Goal: among 8 crystals that contain oxygen, a crystal with a minimum direct gap of 2.39 eV (within 0.05 eV). Each candidate was run singly with RPBE+U in the unnamed plane-wave code.

The mean nearest-neighbour distance of each candidate was already known from earlier calculations:

\begin{tabular}{lrr}
\hline
candidate & structure & mean nearest-neighbour distance (Å) \\
\hline
HfSiO4 & Cmmm & 1.8761 \\
SnSiO4 & Cmmm & 1.8668 \\
ZrTiZn2O6 & C2/m & 1.9861 \\
SrCaTi2O6 & Cmmm & 2.1051 \\
TiSiO4 & Cmmm & 1.8532 \\
TiZn2SnO6 & C2/m & 1.9831 \\
SiGeO4 & Cmmm & 1.8355 \\
HfTiZn2O6 & C2/m & 1.9851 \\
\hline
\end{tabular}

Guide for the choice: in earlier results for crystals that contain oxygen, those with a larger mean nearest-neighbour distance mostly also had a larger minimum direct gap.

First candidate: ZrTiZn2O6. Its minimum direct gap came out as 2.91 eV.

To bring the value down toward the target, a smaller mean nearest-neighbour distance was tried: HfSiO4, at 1.8761 Å, which gave 1.86 eV.

Since the value was too low, the next candidate needed a larger mean nearest-neighbour distance. TiZn2SnO6, at 1.9831 Å, was run and gave 2.37 eV.

The value fell within the tolerance, so the search ended with this crystal.